**Looking among crystals of space group R3m that contain oxygen for one with a given band gap**

Here 16 crystals of space group R3m that contain oxygen are screened for a band gap of 3.23 eV, with a tolerance of 0.10 eV, by calculating one candidate after the other with PBEsol in Quantum ESPRESSO. The candidates and their formation energies, as obtained in earlier calculations, are as follows:

| candidate | formation energy (eV/atom) |
|---|---|
| MnNiAs2O6 | -1.15 |
| Mg3ZnSiSnO8 | -2.35 |
| Si3GeO8 | -2.52 |
| MgCdO2 | -1.79 |
| NbVCO | -1.27 |
| Zn6CuO7 | -1.30 |
| AlBiO3 | -2.16 |
| CoPtSeO | -0.34 |
| Mg2Zn5O7 | -1.80 |
| Sr3LaTa3O12 | -3.16 |
| Zr2Hf3NO4 | -2.26 |
| K3LiNb4O12 | -2.60 |
| ScZnAuO4 | -1.55 |
| AlCuO2 | -1.67 |
| ZnAlAuO4 | -1.36 |
| MgZnCd2O4 | -1.49 |

For crystals of space group R3m that contain oxygen, earlier results show that the band gap is mostly smaller where the formation energy is higher, so the search follows that trend.

MnNiAs2O6 was calculated first and gives a band gap of 0.53 eV. The result is too low, so a crystal whose formation energy is lower comes next. That is Mg3ZnSiSnO8 (-2.35 eV/atom), which gives 2.27 eV. Drawing a straight line through the two most recent results suggests a formation energy near -3.01 eV/atom, so the next candidate is Sr3LaTa3O12, with -3.16 eV/atom, which yields 3.25 eV. This is the one we were after, which ends the search after three runs.